# Searching crystals of space group R3 for a target maximum zone-centre phonon frequency without LO shift

Looking among 12 crystals of space group R3 for a maximum zone-centre phonon frequency without LO shift of 1372 cm⁻¹ within 40 cm⁻¹. Maximum zone-centre phonon frequency without LO shift is calculated for one candidate at a time, with SevenNet-0 in SevenNet 0.13.0. The table gives the mean nearest-neighbour distance of each candidate, taken from earlier calculations.

| candidate | mean nearest-neighbour distance (Å) |
|---|---|
| Sc2AlRuO6 | 1.977 |
| FeRuBi2O6 | 2.104 |
| Na2V3MnO8 | 1.960 |
| LuAlGa2O6 | 1.948 |
| Sc2FeBiO6 | 2.092 |
| Al2RuBiO6 | 1.952 |
| Ru4Si3Ge | 2.402 |
| TaWMoP3 | 2.469 |
| NaH6SO6F | 1.173 |
| NaNb2HO6 | 1.782 |
| GaInSn2O6 | 2.093 |
| BaScNbPbO6 | 2.165 |

For crystals of space group R3, earlier results link a larger mean nearest-neighbour distance mostly to a lower maximum zone-centre phonon frequency without LO shift, which guides the next choice.

The first candidate, Sc2FeBiO6, gives 609 cm⁻¹. The value lies below the target, and a candidate with a smaller mean nearest-neighbour distance is taken: NaNb2HO6 (1.782 Å), which gives 1375 cm⁻¹. This crystal meets the target of 1372 cm⁻¹ within tolerance. Search ends.